For In2AsP (Cm), the lattice parameter c should come to 9.3261 Å, within 0.0400 Å. Calculations with PBEsol in VASP 6.6.1 determine the share of In replaced by Ga needed. Calculations are available only at the following settings: 0, 16.7, 66.7, 83.3 and 100 %.

Starting at 16.7 %, the run gives 9.9417 Å. The value is above the target, but the direction is not yet known, so we try 83.3 %. This gives 9.4844 Å. The last step went the right way but not far enough, so 100 % comes next. It gives 9.3474 Å. Here the result meets the tolerance, and the search ends.